### Adjustment of strain along [010] under uniaxial stress to meet a band gap specification for GaIn5P6 (Pm)

To find the strain along [010] under uniaxial stress that brings the band gap of GaIn5P6 (Pm) to 0.70 eV (within 0.01 eV), a series of PBE calculations was run in GPAW 26.7.0. Structures used here had been relaxed beforehand with LDA. Runs are available only at -4.5, -3, -1.5 and 0 %.

At 0 %, the starting point, the result is 0.82 eV. Too high at the extreme setting means every candidate left lies on one side of it. The next run uses -3 % and returns 0.70 eV. This lies within tolerance of the target of 0.70 eV, and the search ends after two runs.